A maximum atomic spin moment of 3.41 μB, to within 0.06 μB, is wanted from among 8 crystals of space group F-43m. The maximum atomic spin moment is worked out in VASP 6.6.1 with rVV10, one crystal at a time. Each candidate has a known mean nearest-neighbour distance from earlier calculations. They are as follows.

| candidate | mean nearest-neighbour distance (Å) |
|---|---|
| BaCaGaRuO6 | 2.148 |
| BaCaInRuO6 | 2.172 |
| CoCu2Au | 2.614 |
| MnCoNiSn | 2.628 |
| BaCaAlRuO6 | 2.106 |
| MnCoNiSi | 2.462 |
| MnCoNiGe | 2.520 |
| MnCoNiPb | 2.686 |

Earlier results for crystals of space group F-43m show that those with a larger mean nearest-neighbour distance mostly have a larger maximum atomic spin moment. This guides the choice here, though the rule is drawn from crystals of space group F-43m only.

For BaCaInRuO6, the first candidate, the maximum atomic spin moment is 1.96 μB.

That is too low, so next comes a crystal with a larger mean nearest-neighbour distance: CoCu2Au, at 2.614 Å. It gives 1.60 μB.

For CoCu2Au, the result moved away from the target rather than towards it. Mean nearest-neighbour distance is therefore not the whole story. The search continues. Since the value is too low, MnCoNiPb is chosen for its larger mean nearest-neighbour distance of 2.686 Å. Its result is 3.50 μB.

On a linear estimate the target needs a mean nearest-neighbour distance of about 2.683 Å. Among the remaining candidates, MnCoNiSn is closest at 2.628 Å. Its result is 3.40 μB.

This crystal is the one sought. The search is complete after four runs.